## Finding a crystal with a wanted ionisation energy among films with (100) faces

In this example, the question is which of 11 films with (100) faces has an ionisation energy of 5.25 eV, within 0.10 eV. We calculate the ionisation energy for one candidate at a time, using PBEsol in GPAW. Here is the band gap of every candidate, taken from earlier calculations:

| candidate | crystal structure | film | band gap (eV) |
|---|---|---|---|
| Al2InSbAs2(100) | Imm2 | 4.2 Å | 1.41 |
| Al5AsP4(100) | I-4 | 17.4 Å | 0.48 |
| SiGe2(100) | C2/m | 11.9 Å, H-capped | 0.89 |
| AlInBAs3(100) | Imm2 | 3.8 Å | 0.56 |
| ScInO3(100) | C2/m | 5.7 Å | 1.98 |
| AlB2N3(100) | I-4m2 | 5.4 Å | 1.93 |
| GeO2(100) | Pbcn | 6.5 Å | 1.96 |
| NaNO2(100) | Imm2 | 3.5 Å | 2.84 |
| Al3Cu2AgO6(100) | C2/m | 12.9 Å | 0.49 |
| Ta2ZnO6(100) | P4_2/mnm | 4.7 Å | 3.48 |
| Si3Sn(100) | Pmn2_1 | 4.0 Å, H-capped | 1.93 |

Here a trend helps: among films with (100) faces, a larger band gap mostly goes with a higher ionisation energy, according to earlier results. This guides which candidate to try next.

The first candidate is SiGe2(100), and its ionisation energy comes out as 4.37 eV. This is too low, so a crystal with a larger band gap is taken next: Al2InSbAs2(100), with 1.41 eV. It gives 5.17 eV. That value is close enough to the target of 5.25 eV, and this crystal is the one the search was after. It took two runs.